Here 12 crystals of three elements are searched for an elastic constant C33 of 83 GPa, within 20 GPa, with one candidate at a time calculated by PET-OMat-S in UPET. Listed below is the volume per atom of each candidate, taken from earlier calculations.

```
candidate           volume per atom (Å³)
Ir3RuSn4 (R3)                      17.79
TaAl2C2 (P6_3/mmc)                 12.52
NiRhRu2 (P3m1)                     13.24
NbVN2 (P3m1)                       12.18
TaNiSi2 (I4/mmm)                   13.63
Al5Sb3As2 (R3m)                    27.48
Al4InN5 (R-3m)                      9.30
Li2AgN (P4/mmm)                    16.03
Li2HgI4 (P-42m)                    38.52
FeCo8Ni3 (P-31m)                   10.89
TaNbC2 (P4/mmm)                    11.33
CaMg2As2 (P-3m1)                   23.77
```

Earlier results for crystals of three elements show that those with a larger volume per atom mostly have a lower elastic constant C33, which guides the choice among these candidates.

Calculated first, NbVN2 gives 295 GPa. That is too high, so a crystal with a larger volume per atom comes next: CaMg2As2, whose volume per atom is 23.77 Å³. It gives 84 GPa. The crystal thus meets the target within the tolerance, and the search ended.